## Tuning the density of Ca2N (R-3m) by biaxial strain in the (0001) plane

The aim was to find the biaxial strain in the (0001) plane at which the density of Ca2N (R-3m) reached 2.21 g/cm³, within 0.01 g/cm³. This was done with PBEsol calculations in VASP 6.6.1. Runs were possible at -1.5, -0.75, 0, +0.75 and +1.5 % and at no intermediate or further settings.

The search began at 0 %, which gave 2.24 g/cm³. The result up to this point had been too high. As stretching a crystal usually lowers its density, +1.5 % lay on the side that should correct this, and it gave 2.18 g/cm³.

Drawing a straight line through the last two results placed the target near +0.75 %. The closest setting available was +0.75 %, and it gave 2.21 g/cm³. This was within the tolerance, and the search ended there.